Target: a density of 5.155 g/cm³ ± 0.006 g/cm³ for Zn3CdHgS5 (R3m), by adjusting the biaxial strain in the (11-20) plane. Calculations: Stillinger-Weber, LAMMPS. Settings available for runs: -2.25, -1.5, -0.75 and 0 %. Intermediate values are not covered.

The first run, at 0 %, gives 5.115 g/cm³.

Stretching a crystal usually lowers its density. With the value so far too low, the search continues at -1.5 %, which yields 5.200 g/cm³.

From a linear estimate the target lies at about -0.71 %. Running at the nearest setting, -0.75 %, yields 5.157 g/cm³.

That is close enough to the target of 5.155 g/cm³, and no further runs are needed.

All runs from this page are collected below in the order they were carried out.

| strain (%) | density (g/cm³) |
|---|---|
| 0 | 5.115 |
| -1.5 | 5.200 |
| -0.75 | 5.157 |